Finding a wanted density of states near the Fermi level among films with (100) faces that contain tungsten

Target: a density of states near the Fermi level of 0.923 states/eV per atom, within 0.030 states/eV per atom. Candidates: 14 films with (100) faces that contain tungsten. Each is calculated with r2SCAN in the unnamed code, one at a time.

The mean nearest-neighbour distance of each candidate is known from earlier calculations:

| candidate | crystal structure | film | mean nearest-neighbour distance (Å) |
|---|---|---|---|
| WSiGe(100) | I4mm | 6.5 Å | 2.575 |
| Ta8W(100) | I4/mmm | 19.6 Å | 2.779 |
| W5Mo2(100) | Fmmm | 7.9 Å | 2.564 |
| WMo(100) | C2/m | 13.3 Å | 2.681 |
| NbW8(100) | I4/mmm | 19.0 Å | 2.694 |
| WMo8(100) | I4/mmm | 9.4 Å | 2.635 |
| Ta5W7Mo2(100) | – | 11 Å, Mo at the surface | 2.682 |
| MnGa2Ni4W(100) | – | 8 Å, W at the surface | 2.477 |
| Ta3NbWC5(100) | – | 9 Å, W at the surface | 2.083 |
| TaWN2(100) | Imm2 | 7.3 Å | 2.121 |
| TaNbVWO8(100) | Imm2 | 10.0 Å | 1.908 |
| RuWN(100) | P4/nmm | 4.2 Å | 1.996 |
| TaW2Si6(100) | C2/m | 15.8 Å | 2.575 |
| TaW(100) | Cmmm | 6.4 Å | 2.642 |

In earlier results for films with (100) faces that contain tungsten, mean nearest-neighbour distance and density of states near the Fermi level mostly rise together. We pick candidates with this in mind. We start with TaWN2(100), which gives 0.395 states/eV per atom. To bring the value up, a crystal with a larger mean nearest-neighbour distance is chosen. This is WMo8(100) (2.635 Å), which gives 0.916 states/eV per atom. This crystal matches the target. No further candidates are needed.